For Na2Te (antifluorite), the question was which pressure would bring the isotopically pure lattice thermal conductivity at 300 K to 4.49 W/(m K), within 0.20 W/(m K). Runs with PET-OMAD-S in UPET were made to settle it. Only 1.5, 3, 4.5 and 6 GPa were open to calculation, so the answer had to be chosen from among these values.

The first run, at 4.5 GPa, gave 7.16 W/(m K). The value was too high. Since one run could not tell us the direction, we tried 1.5 GPa next and obtained 4.44 W/(m K). The result was close enough to 4.49 W/(m K), within the tolerance, and the search stopped here.